The biaxial strain in the (001) plane at which Y2Sc3N5 (C2/m) reaches a target mean nearest-neighbour distance

We determine the biaxial strain in the (001) plane at which Y2Sc3N5 (C2/m) has a mean nearest-neighbour distance of 2.2454 Å. The tolerance is 0.0010 Å. Calculations use MACE-MPA-0+D3(BJ) as implemented in MACE. Calculations are available only at -1.5, -0.75, 0, +0.75 and +1.5 %.

We begin with 0 %, which gives 2.2627 Å. The result to date is too high. The next step follows from the fact that stretching a crystal usually moves its atoms apart. Setting −0.75 % gives 2.2557 Å.

A linear estimate from the last two runs points to about −1.85 %. We run the closest available setting, −1.5 %. This yields 2.2453 Å. This is within the tolerance, so no further run is needed.